Which of 10 films that contain selenium has an ionisation energy of 4.5 eV, within 0.1 eV, is determined with PBEsol in VASP, the ionisation energy being calculated for one candidate at a time.

The table below lists the mean nearest-neighbour distance of the candidates as known from earlier calculations.

```
candidate          crystal structure                     film  mean nearest-neighbour distance (Å)
Pb4TeSe2S(001)                  C2/m                   21.3 Å                               2.9006
Cd2SeS(11-20)                   R-3m                    3.9 Å                               2.5129
Gd2SeO2(0001)                      –  12 Å, Se at the surface                               2.4581
ZnSe(10-10)                 wurtzite                   13.8 Å                               2.4040
Li2Se(111)              antifluorite                   17.2 Å                               2.5562
Cd5TeSe2S2(100)                I-4m2                    4.3 Å                               2.5312
Mg3Hg2SeS4(11-20)                R3m                    4.1 Å                               2.4125
SnSe(110)                          –   8 Å, Se at the surface                               2.7721
InCuSe2(11-20)                   R3m                    4.1 Å                               2.4219
KHgSe(001)                      C2/m                   14.5 Å                               2.9257
```

Earlier results for films that contain selenium indicate that a larger mean nearest-neighbour distance mostly comes with a lower ionisation energy, and the candidates are chosen with this in mind.

1. The search starts with Cd2SeS(11-20), giving 5.3 eV.
2. The result exceeds the target, and a candidate with a larger mean nearest-neighbour distance is therefore chosen, namely SnSe(110) (2.7721 Å). It yields 4.6 eV.

The target value of 4.5 eV is reached with this crystal, after two runs in total.